This experiment searches 13 crystals of space group P3m1 that contain sulfur for a lattice parameter a of 3.71 Å, allowing 0.02 Å either way. Each candidate is calculated separately with WC, using SIESTA 5.4.2.

The table gives the known mean atomic mass of all candidates.

| candidate | mean atomic mass (u) |
|---|---|
| ZnHgSeS | 94.3 |
| MgZn2Se2S | 57.5 |
| Zn3SeS2 | 56.5 |
| CdZnS2 | 60.5 |
| Sn2SeS | 87.1 |
| HgPbS2 | 118.0 |
| ScCuS2 | 43.2 |
| MgZnCdS3 | 49.7 |
| MnHgSeS | 91.6 |
| Cd8Se3S5 | 81.0 |
| Zn3Hg3SeS5 | 86.4 |
| Be3HgSeS3 | 50.3 |
| AlAgS2 | 49.7 |

In earlier results for crystals of space group P3m1 that contain sulfur, those with a higher mean atomic mass mostly also had a larger lattice parameter a. This trend is used to decide which candidate to try next. Starting with HgPbS2, the calculated lattice parameter a is 4.21 Å. The result lies above the target, which points to a lower mean atomic mass. The next candidate is CdZnS2, with 60.5 u, and it gives 3.96 Å. The value is too high. We move to a lower mean atomic mass and take ScCuS2 (43.2 u), which gives 3.71 Å. This crystal is the one that was looked for, so the search ends here.